Crystals of space group Pbam screened by density

This experiment searches 14 crystals of space group Pbam for a density of 12.52 g/cm³, with a tolerance of 0.40 g/cm³. The density of each candidate is obtained separately with PET-OMat-S in UPET.

The mean atomic mass of each candidate is already known and is listed below.

| candidate | mean atomic mass (u) |
|---|---|
| Mg2SnO4 | 33.0 |
| Al3Pt5 | 132.0 |
| Ru5Si3 | 73.7 |
| V2Se5 | 71.0 |
| Ca2Cr2O5 | 29.3 |
| Nb2Pd3Te8 | 117.4 |
| Ta2O5 | 63.1 |
| Cd2SnO4 | 58.2 |
| Al3Pd5 | 76.6 |
| Na2NiCl4 | 35.2 |
| Ga3Pd5 | 92.7 |
| Mg3Pd5 | 75.6 |
| KCO2 | 20.8 |
| Nb2Pd3S8 | 58.6 |

Among crystals of space group Pbam, earlier calculations indicate that a higher mean atomic mass usually goes with a higher density, and the search is guided accordingly. First to be calculated is V2Se5, with 4.94 g/cm³. The result falls short of the target. The next candidate therefore has a higher mean atomic mass: Al3Pt5 (132.0 u), which gives 14.78 g/cm³. Linear estimate from the last two results: a mean atomic mass of about 118.0 u. The closest candidate left is Nb2Pd3Te8, at 117.4 u, which gives 6.81 g/cm³. After three runs, the search was stopped. The selection rule, applied to the data collected, places the required mean atomic mass between 117.4 u and 132.0 u. No untried candidate lies within these bounds. Nearest result: Al3Pt5, with 14.78 g/cm³.